# Searching crystals of space group Aem2 for a set density

Which of 13 crystals of space group Aem2 had a density of 5.49 g/cm³, within 0.07 g/cm³? We calculated one candidate after another with r2SCAN in VASP 6.6.1. The table gives the mean atomic mass of each candidate, known in advance.

```
candidate	mean atomic mass (u)
Ti2Si3Ge	42
ZnCu2GeS4	49
Ga2HgS4	67
CuAgHgSnSe4	101
MgZnSn2As4	78
Cd2GeSnAs4	89
CdGeAs2	84
CdCu2SiTe4	97
AlGaIn2N4	48
CdAg2SnTe2Se2	108
InH3NF3	24
MgSnSeC	58
MgAg2GeSe4	79
```

Among crystals of space group Aem2, earlier results had shown that the density was mostly higher where the mean atomic mass was higher. We used this to pick candidates.

The density of CdCu2SiTe4, the first candidate, was 5.75 g/cm³. Too high: the next choice was Cd2GeSnAs4, whose mean atomic mass was lower at 89 u. The result was 5.49 g/cm³. This crystal was the one sought, which ended the search.